# Finding the pressure at which Ca2GeO4 (I4/mmm) reaches a target lattice parameter a

At which pressure does the lattice parameter a of Ca2GeO4 (I4/mmm) come to 3.5840 Å, within 0.0050 Å? This was determined from rigid-ion Morse calculations in LAMMPS 22 Jul 2025. Only the settings 0, 5, 10 and 15 GPa are accessible in the present set of runs.

The first run, at 0 GPa, gives 3.6834 Å. At this stage the result was too high. It is known that pressure usually shortens the lattice parameters, so 5 GPa was chosen next, giving 3.6461 Å. A straight line through the last two runs reaches the target at about 13.3 GPa. The nearest available setting, 15 GPa, gives 3.5866 Å. This lies within the tolerance, and the search for 3.5840 Å ended after three runs.